Which of 13 crystals that contain gallium has a minimum direct gap of 2.7 eV, to within 0.1 eV, is determined by calculating one candidate after another with PBE in VASP 6.6.1.

For each candidate, the formation energy has been obtained in earlier calculations. These values are collected in the table below.

```
candidate,structure,formation energy (eV/atom)
GaIn2N3,Cc,-0.069
Al2GaP3,Cc,-0.559
BaGaAgF6,P312,-2.690
LuAlGa2Se6,R3,-0.797
Ga7AsP6,R3m,-0.406
La3Al2GaO9,P-3m1,-3.080
GaInBN3,Cm,-0.103
ScAl3Ga2N6,C2/m,-0.884
Ga7As3P4,R3m,-0.380
Ga4As3P,P3m1,-0.343
LaGa2BiO6,P4/mmm,-1.969
Ga4InN5,Imm2,-0.323
GaInSn2O6,R3,-1.441
```

The choice of the next candidate was guided by earlier results for crystals that contain gallium, according to which the minimum direct gap mostly falls as the formation energy rises.

The search is started with La3Al2GaO9, which gives 3.6 eV. Since the value is too high, the search moves to a higher formation energy. For LaGa2BiO6, with -1.969 eV/atom, 2.7 eV is obtained. This is within the tolerance of the target, 2.7 eV, and this crystal is therefore identified as the one sought. The search ended after two runs.